Which of 12 films that contain silicon has an ionisation energy of 6.921 eV, within 0.100 eV? Ionisation energy is calculated for one candidate at a time with PBE in CP2K 2026.2.

The table lists the mean nearest-neighbour distance of every candidate, taken from earlier calculations.

| candidate | crystal structure | film | mean nearest-neighbour distance (Å) |
|---|---|---|---|
| SiGe2C(11-20) | P3m1 | 7.2 Å | 2.0722 |
| SnSiO4(010) | Cmmm | 6.4 Å | 1.8658 |
| SiGeN2O(100) | – | 10 Å, N at the surface | 1.6899 |
| SiGe2Pb(11-20) | P3m1 | 10.4 Å | 2.5115 |
| Si4GeC(110) | P-1 | 13.8 Å | 2.0221 |
| BaSiN2(001) | Cmce | 3.8 Å | 1.9002 |
| Si2Ge2AsN3O2(100) | – | 10 Å, As at the surface | 1.7588 |
| SiGeSn3C3(11-20) | R3m | 3.6 Å | 1.9379 |
| SiGeO4(010) | P2_12_12 | 9.4 Å | 1.7347 |
| SiO2(0001) | P3_121 | 5.5 Å | 1.5819 |
| Si3Ge2C(11-20) | P3m1 | 3.6 Å | 2.0934 |
| Si2GeN4(010) | P2_1/m | 7.4 Å | 1.7157 |

The choice of the next candidate follows a trend seen in earlier results for films that contain silicon: a larger mean nearest-neighbour distance mostly comes with a lower ionisation energy.

SiGe2C(11-20) is calculated first. Result: 4.833 eV.

The value is too low. Si2Ge2AsN3O2(100), whose mean nearest-neighbour distance is smaller at 1.7588 Å, is calculated next and gives 5.105 eV.

This is too low, so a crystal with a smaller mean nearest-neighbour distance is next: SiO2(0001), with 1.5819 Å. It gives 8.523 eV.

A straight line through the last two results puts the target at a mean nearest-neighbour distance of about 1.6648 Å. Of the candidates left, SiGeN2O(100) comes nearest, at 1.6899 Å, and it gives 6.905 eV.

The crystal sought has been found, after four runs.